Searching crystals of space group P-3m1 for a chosen maximum zone-centre phonon frequency without LO shift

Question: which of 11 crystals of space group P-3m1 has a maximum zone-centre phonon frequency without LO shift of 327.5 cm⁻¹, within 20.0 cm⁻¹? We calculate the maximum zone-centre phonon frequency without LO shift one candidate at a time, using PET-OMat-S in UPET 0.3.1.

Earlier calculations give the bulk modulus of each candidate. The table below lists them.

```
candidate    bulk modulus (GPa)
LiCrTe2                    42.5
TiNb3Al2Rh6               190.3
Ti3Ta3Al2C4               177.1
Hf4NbCrN6                 253.4
Ni2Bi3                     61.3
Al6Co2Ni                  112.0
BaSrIn4P4                  48.4
HfTa2C3                   281.1
YIn2N3                    160.2
TlIr2Sn2                  114.0
RuMo5N6                   328.4
```

We pick candidates using earlier results for crystals of space group P-3m1. In that group, bulk moduli and maximum zone-centre phonon frequencies without LO shift mostly rise together.

We start with RuMo5N6. The result is 533.8 cm⁻¹. Since the value is too high, we look for a lower bulk modulus. TiNb3Al2Rh6 has 190.3 GPa. It gives 332.4 cm⁻¹. This crystal meets the target of 327.5 cm⁻¹ within the tolerance. We stop here, after two runs.